This search runs through 14 crystals of space group Imm2 that contain antimony, one calculation at a time, until one has a Debye temperature of 256.8 K, within 8.0 K. All calculations use PET-MAD-S 1.6 in UPET. Here is the mean nearest-neighbour distance for each candidate, as found in earlier calculations.

```
candidate   mean nearest-neighbour distance (Å)
In3SbAsP                                 2.6457
InAu2Sb3                                 2.7032
Ga3Sb2As                                 2.5300
In3Sb2As                                 2.7102
In5SbP4                                  2.5815
Ga3SbAsP                                 2.4628
GaInBSb3                                 2.5328
In5SbAs2P2                               2.6256
AlGa2Sb2As                               2.5730
Al5Sb4P                                  2.5601
GaIn2BiSb2                               2.7751
Ga5SbAs2P2                               2.4383
Al5SbAs2P2                               2.4484
B3SbP2                                   2.0042
```

In earlier results for crystals of space group Imm2 that contain antimony, the mean nearest-neighbour distance and the Debye temperature have mostly moved in opposite directions, so that a larger mean nearest-neighbour distance meant a lower Debye temperature. The search follows this trend. The calculation for InAu2Sb3, the first candidate, gives 133.9 K. Since the value falls short, the search moves to GaInBSb3, whose mean nearest-neighbour distance of 2.5328 Å is smaller. It gives 254.7 K. That result lies within the tolerance, which makes this crystal the one being sought. The search ends after two runs.